This section searches 13 crystals of the Cu3Au type that contain copper for a shear modulus of 87.97 GPa, with a tolerance of 2.00 GPa. We compute the shear modulus of one candidate after another with MACE-MPA-0 in MACE. Previous calculations provide the volume per atom of all candidates, and the following table summarizes them.

```
candidate	volume per atom (Å³)
FeCu3	12.218
AlCu3	12.474
MnCu3	12.702
CoCu3	11.716
Al3Cu	14.988
Cu3Pd	12.917
CuPt3	14.700
Cu3Ag	13.578
TaCu3	13.950
Cu3Pt	12.981
Ni3Cu	11.188
NiCu3	11.716
Co3Cu	11.177
```

The choice of the next candidate follows a trend seen in earlier results for crystals of the Cu3Au type that contain copper: a larger volume per atom mostly comes with a lower shear modulus.

We take Cu3Ag first and obtain a shear modulus of 42.28 GPa. This result is too low, so we turn to a crystal with a smaller volume per atom: Ni3Cu, whose volume per atom is 11.188 Å³. It gives 81.42 GPa. Since the result falls short of the target, the next candidate has a smaller volume per atom. We take Co3Cu (11.177 Å³) and find 88.85 GPa. Co3Cu meets the target with 88.85 GPa, after three runs.